I looked for an ionisation energy of 6.993 eV, within 0.100 eV, among 10 films with (100) faces. Each candidate was calculated in turn, using PBE+D3 in CP2K. The structures were relaxed with PBEsol before these calculations. From earlier calculations, the candidates have the following band gaps.

| candidate | crystal structure | film | band gap (eV) |
|---|---|---|---|
| AlB2PN2(100) | Imm2 | 5.3 Å | 0.41 |
| KCu3S2(100) | C2/m | 13.2 Å | 0.25 |
| GaIn2As3(100) | Imm2 | 8.4 Å | 0.98 |
| HgTe(100) | zinc blende | 4.6 Å | 1.69 |
| AlGaInAs3(100) | Imm2 | 8.2 Å | 0.97 |
| GeO2(100) | rutile | 6.6 Å | 2.28 |
| Ga2O3(100) | C2/m | 17.9 Å | 2.23 |
| Mg5Zn2O7(100) | C2/m | 9.4 Å | 2.03 |
| BaPbO3(100) | I4/mcm | 6.0 Å | 0.83 |
| GeSnO4(100) | Cmmm | 12.9 Å | 0.73 |

Earlier results help here. For films with (100) faces, those with a larger band gap mostly show a higher ionisation energy. So the band gap guides the search.

The first run was for HgTe(100). It gave an ionisation energy of 4.969 eV.

The result was below the target. So I went to a larger band gap and chose GeO2(100) (2.28 eV). That gave 8.421 eV.

A linear estimate from the last two results points to a band gap near 2.04 eV. The closest remaining candidate is Mg5Zn2O7(100) (2.03 eV). The result was 4.566 eV.

From the last two results, a linear estimate suggests a band gap of about 2.19 eV. So I ran Ga2O3(100), whose band gap of 2.23 eV is closest. That gave 7.059 eV.

This one fits, so I stopped here.